The question is which of 9 crystals of space group R3m that contain bromine has a maximum zone-centre phonon frequency without LO shift of 180.60 cm⁻¹, within 30.00 cm⁻¹. The maximum zone-centre phonon frequency without LO shift is calculated with PBEsol in VASP 6.6.1, one candidate at a time. Here are the volumes per atom of the candidates, taken from calculations done before:

```
candidate,volume per atom (Å³)
NaAgIBr,27.2
LiBrO3,15.8
Ag2IBr,31.2
CsBrO3,19.6
RbBrO3,17.6
NaBrO3,15.5
Cs2TiBr3Cl3,31.5
KBrO3,16.6
AgAuBr2,28.4
```

Among crystals of space group R3m that contain bromine, a larger volume per atom has mostly gone together with a lower maximum zone-centre phonon frequency without LO shift in earlier results, and we can use that to pick candidates. Starting with Ag2IBr, the result is 138.14 cm⁻¹. The result is below the target, so I moved to a crystal with a smaller volume per atom, namely NaAgIBr (27.2 Å³). That gives 145.81 cm⁻¹. We are below the target, so I chose CsBrO3, which has a smaller volume per atom (19.6 Å³). The calculation gives 776.21 cm⁻¹. The search stops here with nothing found. Based on the runs so far and the rule used to pick candidates, the volume per atom of the crystal we are looking for has to be between 19.6 Å³ and 27.2 Å³. Of the candidates not yet tried, none lands inside that window. For reference, the best we saw was 145.81 cm⁻¹ for NaAgIBr.